# Setting the in-plane stress of ZrPt3Si4 (Pm) by adjusting the biaxial strain in the (001) plane

At which biaxial strain in the (001) plane does the in-plane stress of ZrPt3Si4 (Pm) reach −2.36 GPa, within 0.40 GPa? Calculations with PBEsol in VASP 6.6.1 answer this. Runs are possible at -3, -1.5, +1.5 and +3 % and at no other setting.

The search begins with a run at +3 %, which gives 2.61 GPa. It is known that more stretching needs more tensile stress. Since the value so far is too high, this points the search toward +1.5 %, and that setting gives 1.89 GPa. The result improved without reaching the target. Continuing in the same direction to −3 % yields −5.67 GPa. The linear estimate from the last two runs is about −1.0 %. The closest setting we can use is −1.5 %, and there the result is −2.61 GPa. No more runs are needed, since this result is within the tolerance of the target.